# Screening crystals of space group Imm2 that contain nitrogen for a target band gap

This search looks for a crystal with a band gap of 0.88 eV, within 0.05 eV, among 10 crystals of space group Imm2 that contain nitrogen. The band gap is calculated with LDA in CP2K, one candidate at a time.

Earlier calculations provide the starting data. The table lists the formation energy for each candidate.

| candidate | formation energy (eV/atom) |
|---|---|
| YSc2In2N5 | -1.3476 |
| Al3P2N | -0.8530 |
| GaInBN3 | -0.4437 |
| ScB3N4 | -0.7542 |
| InB7PN7 | -0.1290 |
| GaB7PN7 | -0.4295 |
| ScAlGaN3 | -1.3975 |
| GaB3As2N2 | 0.0703 |
| YScAlN3 | -1.8643 |
| AlB7PN7 | -0.5505 |

Earlier results cover crystals of space group Imm2 that contain nitrogen. They show that a higher formation energy mostly comes with a smaller band gap. The workflow uses this to pick candidates.

The first calculation is for GaB7PN7. The band gap is 0.00 eV. Since the value is too low, the next crystal needs a lower formation energy. ScAlGaN3 has a formation energy of -1.3975 eV/atom. Its calculated value is 1.56 eV. A straight line through the last two results puts the target at a formation energy of about -0.9756 eV/atom. Among the remaining candidates, Al3P2N comes nearest, at -0.8530 eV/atom. It gives 0.24 eV. The linear estimate through the last two points is a formation energy of about -1.1170 eV/atom. No remaining candidate matches it exactly. YSc2In2N5 is nearest, at -1.3476 eV/atom, and gives 0.87 eV. Its result matches the target of 0.88 eV within the tolerance. This crystal is the one sought.